Which of 10 crystals that contain carbon has a Grüneisen parameter of 1.90, within 0.03? We calculated the Grüneisen parameter with PET-OMAD-S in UPET, one candidate at a time.

For each candidate, the bulk modulus is already available from earlier calculations and is given in the table below.

| candidate | bulk modulus (GPa) |
|---|---|
| Ti3TaC4 (Pm-3m) | 259 |
| Ti2CN (P4/mmm) | 259 |
| Ti2NbCN2 (I4mm) | 268 |
| MgNi3C (Pm-3m) | 184 |
| Ta3NbC4 (P4/mmm) | 299 |
| HfTi2C3 (I4/mmm) | 242 |
| Hf3TaC4 (Pm-3m) | 254 |
| TaNb3C4 (Pm-3m) | 278 |
| Lu3InC (Pm-3m) | 89 |
| Zr3TaC4 (Pm-3m) | 236 |

For crystals that contain carbon, earlier results indicate that the Grüneisen parameter is mostly larger where the bulk modulus is higher. The search made use of this relation. For Hf3TaC4, the first candidate, the calculation yields 1.71. With the value below the target, the search moved to Ta3NbC4, a crystal with a higher bulk modulus (299 GPa), which gives 2.08. A straight line through the two most recent results meets the target at a bulk modulus near 277 GPa. The nearest remaining candidate, TaNb3C4 with 278 GPa, gives 2.26. The value for TaNb3C4 departs further from the target, against the expected trend, so the bulk modulus evidently does not determine the outcome alone. As the result exceeds the target, we turned to a crystal with a lower bulk modulus, namely Ti3TaC4 (259 GPa), which yields 1.90. This agrees with the target of 1.90 within the tolerance, so this crystal is the one sought, identified after four runs.